Among 10 crystals that contain copper, the aim is to find one with an effective electron mass of 1.13 mₑ, within 0.04 mₑ, by calculating the effective electron mass with TASK in VASP 6.6.1 for one candidate after another. The crystal structures had been relaxed with r2SCAN before these calculations. Listed below is the band gap of each candidate, taken from earlier calculations.

| candidate | structure | band gap (eV) |
|---|---|---|
| CuSiAsS | R3m | 0.74 |
| ZnAlCuSe3 | Cm | 1.84 |
| ZnInCuSe3 | Cm | 0.69 |
| Cu4SiGeS6 | P1 | 1.11 |
| CuCNO | P6_3mc | 2.57 |
| ScZnCuSe3 | Cm | 1.68 |
| CuSiBiS | R3m | 0.73 |
| Ba2CuO2F | R-3m | 3.19 |
| Cu2B2SeS3 | C2 | 2.17 |
| Al3CuP2Se2 | P-4m2 | 1.54 |

The choice is guided by earlier results for crystals that contain copper: in these, a larger band gap mostly comes with a larger effective electron mass.

1. Calculated first, CuSiAsS gives 0.27 mₑ.
2. Too low a result calls for a larger band gap, and CuCNO, with 2.57 eV, gives 0.68 mₑ.
3. With the result below the target, Ba2CuO2F is chosen for its larger band gap of 3.19 eV. It gives 1.12 mₑ.

The crystal thus meets the target within the tolerance, and the search ended.